Using r2SCAN in the unnamed code, I searched for the biaxial strain in the (10-10) plane at which V2GaC (P6_3/mmc) has a strain normal to the plane of −0.711 %, within 0.100 %. The available runs are at -2.4, -1.2, +1.2 and +2.4 %, and computing at any other setting was not possible.

I began at −1.2 % and got 0.734 %. Here the physics helps: a crystal that is stretched in a plane usually gets thinner across it. With the current value too high, the search moves to +1.2 %, giving −0.669 %. With that, the target is met within tolerance and no further runs are needed.